# A target effective hole mass among crystals that contain indium

Among 13 crystals that contain indium, we look for one with an effective hole mass of 0.71 mₑ within 0.04 mₑ, calculating the effective hole mass with LDA in VASP 6.6.1 for one candidate at a time.

Earlier calculations give the band gap of each candidate, as the following table lists.

| candidate | band gap (eV) |
|---|---|
| AlInCu2O4 (P2/m) | 1.258 |
| Y2Sc4AlInN8 (Fmmm) | 0.450 |
| ScGaIn4N6 (P3m1) | 0.460 |
| GaInSe3 (Cm) | 0.342 |
| YInN2 (I4_1/amd) | 1.411 |
| InAlN2 (Pmc2_1) | 1.486 |
| GaIn4P5 (Cm) | 0.727 |
| GaInCdO4 (R3m) | 0.748 |
| Sc2GaInO6 (P-3m1) | 2.285 |
| Al2In3BAs6 (Cm) | 0.327 |
| In4AsP3 (Pmm2) | 0.313 |
| GaInSe2 (P-3m1) | 0.358 |
| Sc2AlInN4 (Pmmm) | 0.704 |

For crystals that contain indium, earlier results link a larger band gap to a mostly larger effective hole mass, and the search relies on this link. For the first candidate, Al2In3BAs6, the calculation yields 0.09 mₑ. To bring the result up, we take a crystal with a larger band gap, namely YInN2 at 1.411 eV. Its result is 0.61 mₑ. Drawing a straight line through the two latest results, we expect the target at a band gap of about 1.619 eV. We take InAlN2, at 1.486 eV the closest left, and obtain 0.53 mₑ. Contrary to the rule of thumb, InAlN2 takes the result further from the target, which shows that the band gap is not all that counts. We continue with Sc2GaInO6, whose band gap is larger at 2.285 eV, because the last result is too low. This yields 0.70 mₑ. With this value within the tolerance, the search has found its crystal after four runs.